Which of 13 crystals that contain titanium has a transverse speed of sound of 4.02 km/s, within 0.10 km/s? The transverse speed of sound is calculated with PET-OMAD-S in UPET, one candidate at a time. For every candidate, the mean atomic mass is known in advance:

| candidate | mean atomic mass (u) |
|---|---|
| Ti4Be3Ru (Im-3m) | 39.9 |
| Ti2CuAg (P4/mmm) | 66.8 |
| TiTa2MoSi4 (Pmm2) | 77.3 |
| TiAlN2 (P4/mmm) | 25.7 |
| Ti2Pd3WGe3 (Amm2) | 90.7 |
| TiVC2 (P4/mmm) | 30.7 |
| TiB (Pnma) | 29.3 |
| ScTi3N4 (Pm-3m) | 30.6 |
| TiTaGe2 (R-3m) | 93.5 |
| Ti2CuAu (P4mm) | 89.1 |
| HfTiN2 (Pmmn) | 63.6 |
| ZrTiN2 (P-6m2) | 41.8 |
| Zr2TiMoSi8 (Amm2) | 45.9 |

Among crystals that contain titanium, a higher mean atomic mass has mostly gone with a lower transverse speed of sound in earlier results. The search uses this as a guide. The search begins with TiB, which gives 5.90 km/s. Since the result is too high, Ti2CuAg is chosen for its higher mean atomic mass (66.8 u). It gives 2.21 km/s. Using a straight line through the last two results, the target mean atomic mass is about 48.4 u. Among the remaining candidates Zr2TiMoSi8 is closest, at 45.9 u, and yields 4.08 km/s. This matches the target of 4.02 km/s within the tolerance, and after three runs the crystal sought has been found.